Using LAK in VASP 6.6.1, we look for the pressure that brings the lattice parameter c of AlGa6Sb7 (Imm2) to 6.20 Å, allowing a tolerance of 0.01 Å. Calculations are available only at the following settings: 0, 1.5, 3 and 6 GPa.

Starting at 6 GPa, the result is 6.05 Å.
The current value is too low, and the physics offers a clear guide here: pressure usually shortens the lattice parameters. Following this, the search turns to 3 GPa, where the value is 6.15 Å.
The last two runs, joined by a straight line, point to roughly 1.5 GPa. At 1.5 GPa, the closest setting available, the value is 6.20 Å.
This meets the target of 6.20 Å within the tolerance, which concludes the search after three runs.